I ask which of 9 crystals that contain nitrogen has an electronic permittivity of 4.79, within 0.20, and calculate the electronic permittivity one candidate at a time with PBEsol in VASP. The band gap of each candidate is known from earlier calculations and is listed in the table below.

```
candidate,band gap (eV)
K2NaN9 (C2/m),4.3
CaLiN (Pnma),1.5
NaSi2N3 (Cmc2_1),4.2
YAlGaN3 (P3m1),1.7
AlB5N6 (P3m1),3.0
TiSiN2O (Cc),2.5
Sc2AlInN4 (Cm),1.2
TiZnN2 (P3m1),1.0
P3N5 (Imm2),2.5
```

Since earlier results for crystals that contain nitrogen mostly pair a larger band gap with a lower electronic permittivity, I use the band gap to pick which candidate to try.

The first candidate is K2NaN9, for which I obtain 2.28. Too low. A crystal with a smaller band gap comes next, namely AlB5N6 at 3.0 eV, which gives 4.85. This crystal matches the target of 4.79 within the tolerance, so it is the one I was looking for. The search took two runs.